This search fixes the biaxial strain in the (100) plane for which HfFe5Ge2Sn2 (Cm) reaches a volume per atom of 16.58 Å³, give or take 0.03 Å³. Calculations: PET-OMat-S, UPET. The only settings we can calculate are 0, +1, +2 and +3 %.

At 0 % the calculation returns 16.11 Å³.

We know that stretching a crystal usually gives it more volume. With the value too low, the next setting is +2 %, and it returns 16.56 Å³. That is within the tolerance. The search takes two runs in total.